Task: find, among 10 crystals of space group P2_1/c, a crystal whose formation energy is -0.5169 eV/atom (tolerance 0.0400 eV/atom). Method: PBE+D3(BJ), program: GPAW 26.7.0, one candidate per run. The mean atomic mass is already known for each candidate and is listed below.

```json
[
  {"candidate": "ZrS2", "mean atomic mass (u)": 52},
  {"candidate": "AuTeI", "mean atomic mass (u)": 150},
  {"candidate": "AsCl5", "mean atomic mass (u)": 42},
  {"candidate": "InTeI", "mean atomic mass (u)": 123},
  {"candidate": "AgF2", "mean atomic mass (u)": 49},
  {"candidate": "SbTeI", "mean atomic mass (u)": 125},
  {"candidate": "As2Se3", "mean atomic mass (u)": 77},
  {"candidate": "CuAgF4", "mean atomic mass (u)": 41},
  {"candidate": "As2S3", "mean atomic mass (u)": 49},
  {"candidate": "As2O3", "mean atomic mass (u)": 40}
]
```

Among crystals of space group P2_1/c, a higher mean atomic mass has mostly gone with a higher formation energy in earlier results. The search uses this as a guide.

For AuTeI, the first candidate, the calculated formation energy is -0.2237 eV/atom. The last result is too high, so the next candidate has a lower mean atomic mass: SbTeI, with 125 u. It gives -0.3281 eV/atom. From the last two results, a straight line places the target near a mean atomic mass of 80 u. Nearest among those left: As2Se3 (77 u). Result: -0.0881 eV/atom. Against expectation, As2Se3 moved the result away from the target. The mean atomic mass alone does not determine the outcome. The search goes on. Since the value exceeds the target, we move to a lower mean atomic mass and take AsCl5, whose mean atomic mass is 42 u. The result is -0.5467 eV/atom. This is the crystal that was looked for. The search took four runs.